Task: find the share of Zn replaced by Mg at which the band gap of Zn2TeSe (I-42d) reaches 1.797 eV, within 0.050 eV. Calculations use PBEsol+D3(BJ) in SIESTA. Geometry relaxation was done with a different method, r2SCAN, before these calculations. The run grid is fixed at 0, 25, 50, 75 and 100 %. Points between these settings cannot be run.

First run, at 75 %: 2.064 eV.

The value is above target. To find the direction, we run at 100 %. Result: 2.354 eV.

A straight line through the last two runs reaches the target at about 52 %. The nearest available setting is 50 %. It gives 1.827 eV.

That meets the target of 1.797 eV within the tolerance. No further runs are needed.